## Finding the share of Ga replaced by In that gives Ga5As3P2 (Imm2) a chosen mean nearest-neighbour distance

Our task is to find the share of Ga replaced by In at which Ga5As3P2 (Imm2) has a mean nearest-neighbour distance of 2.50 Å, within 0.01 Å. Calculations with PET-OMat-S, run in UPET 0.3.1, will answer it. Only the settings 0, 40, 60, 80 and 100 % are open to calculation, and no values in between can be tried.

Starting at 80 %, we find 2.54 Å.

We are above the target, and one run cannot show the way. A second run, at 60 %, gives 2.50 Å.

The search is finished, since this value is close enough to 2.50 Å. It took two runs.